This search looked for an effective hole mass of 0.84 mₑ, within 0.07 mₑ, among 15 crystals of three elements. The effective hole mass was computed candidate by candidate with r2SCAN in the unnamed code. The crystal structures had been relaxed with PBE+D3(BJ) before these calculations. For reference, the candidates' minimum direct gaps from earlier calculations were as follows.

```
candidate  structure  minimum direct gap (eV)
Hf2Se3S         C2/m                      0.7
In2SeS         P-6m2                      0.9
AlB3As4        P-6m2                      0.7
TaSbF8          P2/m                      2.9
Ir2Br3Cl3         Pm                      1.5
Sb2Br3Cl3         Pm                      3.2
CdSnO2          P4mm                      1.3
AlB3P4         P-6m2                      0.8
Al2SeS         P-6m2                      2.7
Mo3Se2S4          Cm                      1.2
WMoTe4            Cm                      1.1
SiGeN2          P3m1                      1.7
In2SeS         P-3m1                      1.0
AgBiO2          P4mm                      0.8
LiBiO2          P4mm                      2.0
```

For crystals of three elements, earlier results indicated that the effective hole mass was mostly larger when the minimum direct gap was larger. Candidates were picked on that basis.

The search began with Sb2Br3Cl3, which gave 2.03 mₑ.

Too high. A smaller minimum direct gap was sought, and Ir2Br3Cl3, at 1.5 eV, gave 2.25 mₑ.

For Ir2Br3Cl3, the value went the wrong way despite the rule of thumb. The minimum direct gap alone did not decide the outcome, and the search went on. Since the value exceeded the target, Hf2Se3S was chosen for its smaller minimum direct gap of 0.7 eV. Its result was 0.34 mₑ.

From the last two points, a straight line gave about 0.9 eV for the minimum direct gap at the target. In2SeS (P-6m2), with 0.9 eV, was nearest among those left and gave 0.25 mₑ.

With In2SeS (P-6m2) the result moved away from the target, contrary to the rule of thumb. More than the minimum direct gap was involved, so the search went on. Since the value fell short of the target, CdSnO2 was chosen for its larger minimum direct gap of 1.3 eV. Its result was 0.79 mₑ.

It matched 0.84 mₑ within the tolerance, which identified it as the crystal looked for. The search took five runs.